### Tuning the volume per atom of V3CrO8 (Cmmm) by biaxial strain in the (001) plane

This search concerned the biaxial strain in the (001) plane needed for V3CrO8 (Cmmm) to reach a volume per atom of 9.731 Å³, within 0.009 Å³. The volume per atom was calculated with PBEsol, using the unnamed code. Only the settings 0, +0.5, +1 and +1.5 % were available for the runs.

The first run, at 0 %, gave 9.557 Å³.

Because stretching a crystal usually gives it more volume, and the value obtained so far was too low, the appropriate next setting was +1 %. It gave 9.673 Å³.

Drawing a straight line through the last two results placed the target near +1.50 %. The closest setting available was +1.5 %, and it gave 9.733 Å³.

The result lay within the tolerance of the target, so the search for 9.731 Å³ was complete after three runs.